The question is which of 9 crystals that contain nitrogen has an effective hole mass equal to 0.171 mₑ to within 0.040 mₑ. Candidates are calculated one after another with LDA, using GPAW. The geometries are those obtained from an earlier relaxation with PBE. The minimum direct gap of each candidate, known from earlier calculations, is listed below.

```
candidate,structure,minimum direct gap (eV)
Ga3In4BN8,Pm,0.3
Al4PN3,Pm,0.5
B2PN,P3m1,1.0
GaAlN2,Pmn2_1,2.9
ScGa5N6,Cm,2.1
Si3Ge3N8,Pm,3.1
Sc5Ga2N7,C2/m,1.0
HfSiGeN4,Pm,1.9
YGaIn2N4,Cm,0.5
```

Earlier results for crystals that contain nitrogen show that those with a larger minimum direct gap mostly have a larger effective hole mass. This guides the choice of candidates.

The first candidate is GaAlN2. Its effective hole mass is 0.614 mₑ. To lower the result, HfSiGeN4 is chosen, whose minimum direct gap is smaller (1.9 eV). Its value is 1.337 mₑ. The outcome for HfSiGeN4 does not follow the rule of thumb, so minimum direct gap cannot be the only relevant quantity. The search continues with the remaining candidates. To lower the result, Ga3In4BN8 is chosen, whose minimum direct gap is smaller (0.3 eV). Its value is 0.159 mₑ. This crystal meets the criterion, which concludes the search.